# Screening crystals of three elements for a target maximum zone-centre phonon frequency without LO shift

Using LDA in CP2K 2026.2, I calculate the maximum zone-centre phonon frequency without LO shift of 9 crystals of three elements one at a time until one reaches 798.9 cm⁻¹ within 9.0 cm⁻¹.

For each candidate, the mean nearest-neighbour distance from earlier calculations is:

| candidate | structure | mean nearest-neighbour distance (Å) |
|---|---|---|
| ZnPbP2 | I-42d | 2.3971 |
| TlCuTe2 | I-42d | 2.6242 |
| InMoO4 | Cmmm | 1.9704 |
| Hg3SiTe | Pmmm | 2.7279 |
| Ti2SiGe | Pmma | 2.5526 |
| As2Te2S | R-3m | 2.7280 |
| KZn9Co2 | P6/mmm | 2.4556 |
| Cd2SeS | P3m1 | 2.5399 |
| HgZnTe2 | P-4m2 | 2.6674 |

The choice follows what earlier results show for crystals of three elements, namely that the maximum zone-centre phonon frequency without LO shift tends to fall as the mean nearest-neighbour distance rises.

1. First I calculate As2Te2S and get 235.7 cm⁻¹.
2. The result is below the target. Next is InMoO4, with a smaller mean nearest-neighbour distance of 1.9704 Å, which gives 794.8 cm⁻¹.

With this crystal the search is complete after two runs.